Target: transverse strain of -0.27 % for Si (diamond), within 0.05 %. Setting to vary: strain along [110] under uniaxial stress. Calculations with SCAN in GPAW. We can compute at -2.4, -1.2, +1.2 and +2.4 % and at no other settings.

First run at -2.4 %: 0.49 %. Value too high at this point. A crystal that is stretched in one direction usually shrinks across it, so we try +1.2 % next. The run gives -0.25 %. The result is within the tolerance. The search is finished after two runs.